I want to find which of 13 crystals of space group P3m1 has a Debye temperature of 194 K, within 10 K. I calculate the Debye temperature for one candidate at a time with SevenNet-l3i5 in SevenNet 0.13.0.

The mean atomic mass is already known for every candidate and is listed below.

```
candidate   mean atomic mass (u)
HfNbCrN3                    60.9
NbWSi3C5                    42.1
CoNiCuIr                    93.3
ZrAlWC                      78.5
Si11Ge                      31.8
ZnHgO2                      74.5
AlGa4InSb6                  95.9
TiWC                        81.2
La2LuYO6                    63.8
VMoC                        53.0
Mg4TiSiO8                   21.5
AlB2SbP2                    38.7
AlGa3In2P6                  54.3
```

For crystals of space group P3m1, earlier results suggest that when the mean atomic mass is higher, the Debye temperature is mostly lower. That guides my next pick. Starting with TiWC, I get a Debye temperature of 401 K. Above target. Next candidate: AlGa4InSb6, mean atomic mass 95.9 u, which is higher. It gives 188 K. Good enough: this crystal meets the target, and it took two runs.